At which thickness of a film with (10-10) faces does InP (wurtzite) have an electron affinity of 4.29 eV? Tolerance 0.03 eV. Runs use PBE in GPAW. We can compute at 3.6, 7.3, 10.9 and 14.6 Å and at no other settings.

Run 1, at 3.6 Å, gives 3.63 eV. The first run used the setting at one end of the range. Its value was too low. Only settings on one side are left, so 10.9 Å is next. It gives 4.20 eV. Good direction. Not enough. Tried 14.6 Å: 4.31 eV. Close enough to 4.29 eV. Search done after three runs.

Run list, oldest first:

| thickness (Å) | electron affinity (eV) |
|---|---|
| 3.6 | 3.63 |
| 10.9 | 4.20 |
| 14.6 | 4.31 |